For Zn3Hg2PbSe6 (Cm), the share of Se replaced by As is changed until the maximum gap near the Fermi level is 1.238 eV, within 0.020 eV. All runs are done with revPBE in SIESTA 5.4.2. The crystal structures were relaxed beforehand with another method, PBE. Only the values 0, 5.56, 8.33 and 16.67 % can be sampled in the calculations.

The search begins at 8.33 %, which gives 1.112 eV. Too low so far. To find the direction, a second run is made at 5.56 %, giving 1.182 eV. Not far enough yet. Continuing in the same direction, the run at 0 % gives 1.233 eV. The result is within the tolerance, so the search stops. In total we made three runs.